# Volume per atom of AlRu (CsCl type) as a function of biaxial strain in the (001) plane

Goal: find the biaxial strain in the (001) plane at which the volume per atom of AlRu (CsCl type) reaches 13.538 Å³, within 0.050 Å³. Calculations with PBEsol in VASP 6.6.1 are used to answer this. Available settings for the runs: -3, -1.5, 0, +1.5 and +3 %, and no others.

Run 1, at 0 %, comes out at 13.181 Å³. With the value too low and the fact that stretching a crystal usually gives it more volume, +3 % is the next setting to run. It yields 13.628 Å³. Bracketed by 0 % and +3 %. Next is +1.5 %, which sits between them, with 13.397 Å³. Between the neighbouring settings +1.5 % and +3 % the result passes 13.538 Å³, but neither run lands within tolerance. Best available is +3 % (13.628 Å³). Interpolating linearly gives about +2.4 %.